**Searching among crystals that contain nitrogen for a given electronic permittivity**

One of 12 crystals that contain nitrogen is wanted whose electronic permittivity is 9.12 within 0.20. The electronic permittivity comes from PBE runs in the unnamed code, one crystal per run.

For every candidate, the minimum direct gap is already available from previous calculations and is listed below.

\begin{tabular}{lrr}
\hline
candidate & structure & minimum direct gap (eV) \\
\hline
AlGa5N6 & Cm & 2.0 \\
Sc4AlGaN6 & C2 & 1.5 \\
ScAl3Ga2N6 & C2/m & 3.0 \\
SrCaNCl & R3m & 2.1 \\
BC2N & P222\_1 & 2.1 \\
Sc2GaN3 & P3m1 & 2.1 \\
AlGa2N3 & P6\_3mc & 2.3 \\
Y2Sc3GaN6 & R3 & 2.1 \\
Sc4InN5 & C2/m & 1.4 \\
YGaN2 & P-4m2 & 1.7 \\
YAlGaN3 & P3m1 & 1.6 \\
AgNO3 & R-3c & 2.0 \\
\hline
\end{tabular}

In earlier results for crystals that contain nitrogen, minimum direct gaps and electronic permittivities mostly move in opposite directions: a larger minimum direct gap, a lower electronic permittivity. The selection follows this trend.

First run: YGaN2, giving 7.14. Too low, so next comes a crystal with a smaller minimum direct gap: Sc4InN5, at 1.4 eV. It gives 9.88. From the last two results, a linear estimate puts the target near a minimum direct gap of 1.5 eV. The next candidate is therefore Sc4AlGaN6, with 1.5 eV. It gives 9.25. The crystal fits the target 9.12. The search is finished.